### Search of point defects in crystals that contain tin for a wanted maximum gap near the Fermi level

Which of these 15 point defects in crystals that contain tin has a maximum gap near the Fermi level of 0.59 eV, give or take 0.04 eV? One candidate at a time, PBE+D3(BJ) calculations in the unnamed code answer that. From earlier calculations, the change in volume per atom of each candidate is already known:

```json
[
  {"candidate": "CdSn2O3", "crystal structure": "C2/m", "defect": "N-doped, cell of 36 atoms", "change in volume (%)": 1.26},
  {"candidate": "SnS2", "crystal structure": "CdI2 type", "defect": "16.7% Ga, +1.6% biaxial strain in the (0001) plane", "change in volume (%)": -5.73},
  {"candidate": "TiSnSe2S2", "crystal structure": "P3m1", "defect": "Sb-doped, cell of 24 atoms", "change in volume (%)": 3.42},
  {"candidate": "Hf2Sn2Se3S5", "crystal structure": "Cm", "defect": "P-doped, cell of 24 atoms", "change in volume (%)": -2.19},
  {"candidate": "HfSnSe2S2", "crystal structure": "P3m1", "defect": "I-doped, cell of 24 atoms", "change in volume (%)": 2.75},
  {"candidate": "Sn3Se2S4", "crystal structure": "P-3m1", "defect": "Br-doped, cell of 36 atoms", "change in volume (%)": 0.29},
  {"candidate": "Zr2TiSnN4Cl4", "crystal structure": "Fmm2", "defect": "Hf-doped, cell of 36 atoms", "change in volume (%)": -0.10},
  {"candidate": "GeSnSe2S2", "crystal structure": "Pm", "defect": "Bi-doped, cell of 24 atoms", "change in volume (%)": 2.65},
  {"candidate": "ZnSn3O4", "crystal structure": "I4mm", "defect": "Al-doped, cell of 32 atoms", "change in volume (%)": -1.86},
  {"candidate": "Zr2Sn2Se5S3", "crystal structure": "Cm", "defect": "Br-doped, cell of 24 atoms", "change in volume (%)": 0.98},
  {"candidate": "PtSnSeS3", "crystal structure": "P3m1", "defect": "25% Sb, −0.8% biaxial strain in the (0001) plane", "change in volume (%)": 1.01},
  {"candidate": "PtSnS4", "crystal structure": "P-3m1", "defect": "Bi-doped, +2% biaxial strain in the (0001) plane, cell of 24 atoms", "change in volume (%)": -1.22},
  {"candidate": "SnSbPS6", "crystal structure": "R3", "defect": "In-doped, cell of 36 atoms", "change in volume (%)": -0.93},
  {"candidate": "SnO", "crystal structure": "Pmn2_1", "defect": "F-doped, cell of 32 atoms", "change in volume (%)": -0.17},
  {"candidate": "Sn4Se3S5", "crystal structure": "Cm", "defect": "Cl-doped, cell of 24 atoms", "change in volume (%)": 0.81}
]
```

Earlier results for point defects in crystals that contain tin show that those with a larger change in volume per atom mostly have a smaller maximum gap near the Fermi level, which helps guide the choice. Starting with In-doped SnSbPS6, the result is 0.72 eV. To bring the value down, Hf-doped Zr2TiSnN4Cl4 is next, as its change in volume per atom is larger (-0.10 %). The result is 1.32 eV. That moved away from the target for Hf-doped Zr2TiSnN4Cl4, so the rule based on change in volume per atom clearly has limits. With the last result too high, Sb-doped TiSnSe2S2 follows (change in volume per atom 3.42 %, which is larger), and it gives 0.26 eV. Drawing a straight line through the last two points, the target sits near a change in volume per atom of 2.32 %. The closest remaining candidate is Bi-doped GeSnSe2S2 at 2.65 %, which gives 0.40 eV. Based on a straight line through the previous two results, a change in volume per atom of about 1.61 % should do it. That makes N-doped CdSn2O3 (1.26 %) the best choice left, and it gives 0.58 eV. This crystal matches 0.59 eV within tolerance, which ends the search.